Which of 17 crystals that contain molybdenum has a formation energy of -0.329 eV/atom, within 0.040 eV/atom? I calculate the formation energy one candidate at a time with PET-OMat-S in UPET.

Each candidate's mean atomic mass is known in advance. The table gives it.

\begin{tabular}{lrr}
\hline
candidate & structure & mean atomic mass (u) \\
\hline
TaNbMoSi6 & P222\_1 & 60 \\
VMoB2 & Amm2 & 42 \\
Ta2NbMo2C5 & I4/mmm & 71 \\
Pd5Pt3Mo4 & C2 & 125 \\
AlPtMo6 & P-4m2 & 100 \\
TiMo3N4 & Pm-3m & 49 \\
Ru5Mo3 & R32 & 99 \\
Ti2Mo2CN & I-4m2 & 52 \\
RuMoCN & P-6m2 & 56 \\
Ti3Mo2N5 & Immm & 41 \\
Ag2Mo5 & Fmmm & 99 \\
Rh3Mo & P6\_3/mmc & 101 \\
Ta2HgMo & Heusler & 165 \\
NiMoSi2 & P2\_1 & 53 \\
ZrMo2 & cubic Laves & 94 \\
AlMo2 & I4/mmm & 73 \\
WMo6C7 & Cm & 60 \\
\hline
\end{tabular}

Earlier results for crystals that contain molybdenum show that those with a higher mean atomic mass mostly have a higher formation energy. I use this to guide the choice. I start with VMoB2, which gives -0.694 eV/atom. Below the target, so the next candidate should have a higher mean atomic mass. AlMo2, at 73 u, gives -0.159 eV/atom. Too high. I pick TaNbMoSi6, with a lower mean atomic mass of 60 u, and get -0.484 eV/atom. The linear estimate from the last two runs is a mean atomic mass near 66 u. The closest remaining candidate is Ta2NbMo2C5, at 71 u. It gives -0.303 eV/atom. This crystal fits the requirement. Search complete.